Which of the films with (110) faces reaches a given ionisation energy

Which of 12 films with (110) faces has an ionisation energy of 3.769 eV, within 0.200 eV? This is answered by calculating the ionisation energy of one candidate at a time, with PBE in CP2K. The geometries were not relaxed with the method used for the values here, but with PBEsol.

For each candidate, the band gap is already known from previous calculations. These values are listed below.

| candidate | crystal structure | film | band gap (eV) |
|---|---|---|---|
| TiO2(110) | I4_1/amd | 4.0 Å | 1.897 |
| LiF(110) | rock salt | 15.6 Å | 6.347 |
| K3Sb(110) | Fm-3m | 11.9 Å | 0.395 |
| SrCaPBr(110) | P4/mmm | 12.3 Å | 0.763 |
| In3As2P(110) | – | 13 Å, P at the surface | 0.593 |
| Sc3Al2N5(110) | I4/mmm | 8.7 Å | 0.923 |
| ZrSiO4(110) | F-43m | 11.7 Å | 1.085 |
| CdTe(110) | zinc blende | 6.9 Å | 1.700 |
| SiGeO4(110) | I4_1md | 6.5 Å | 3.009 |
| HgTe(110) | zinc blende | 11.5 Å | 0.436 |
| Sc4GaN5(110) | C2/m | 5.9 Å | 1.060 |
| Sc2AlGaN4(110) | P4/mmm | 4.3 Å | 0.465 |

For films with (110) faces, the band gap and the ionisation energy have mostly risen together in earlier results. Those with a larger band gap tend to have a higher ionisation energy, and this guides the choice.

The search starts with LiF(110), whose ionisation energy turns out to be 7.322 eV. The last result is too high, so a crystal with a smaller band gap is next: TiO2(110), whose band gap is 1.897 eV. It gives 5.985 eV. To bring the result down, the search picks a crystal with a smaller band gap: K3Sb(110) (0.395 eV). It gives 2.658 eV. By a linear estimate from the last two results, the target corresponds to a band gap near 0.897 eV. The closest remaining candidate is Sc3Al2N5(110) (0.923 eV), which yields 3.639 eV. This crystal meets the target of 3.769 eV, which ends the search.